TiH (P4_2/mmc): adjusting biaxial strain in the (001) plane to reach a target mean nearest-neighbour distance

The aim is to find the biaxial strain in the (001) plane at which TiH (P4_2/mmc) has a mean nearest-neighbour distance of 1.8498 Å, to within 0.0007 Å. The runs use PET-OMAD-S in UPET. We can only run the calculations at -1.5, 0, +1.5 and +3 %.

At 0 %, the first result is 1.8515 Å.

The current value is too high. From physics, stretching a crystal usually moves its atoms apart. That points us to -1.5 %, and the run gives 1.8478 Å.

Between the neighbouring settings -1.5 % and 0 % lies the target of 1.8498 Å, and neither result is within the tolerance. The nearest is 0 %, at 1.8515 Å. Linear interpolation between the two results places the target at roughly -0.7 %.